**Mean nearest-neighbour distance of SbI3 (single layer) as a function of biaxial strain in its plane**

The aim was to find the biaxial strain in its plane for which the mean nearest-neighbour distance of SbI3 (single layer) equals 3.045 Å within 0.001 Å. All runs used r2SCAN in VASP. Calculations are available only at the following settings: -1.6, -0.8, 0, +0.8 and +1.6 %.

The search started at 0 % with a result of 3.040 Å.

Because stretching a crystal usually moves its atoms apart, a value that is too low indicates on which side the target lies. The next run was therefore made at +0.8 % and yielded 3.044 Å. The tolerance is thus satisfied, and the search terminates after two runs.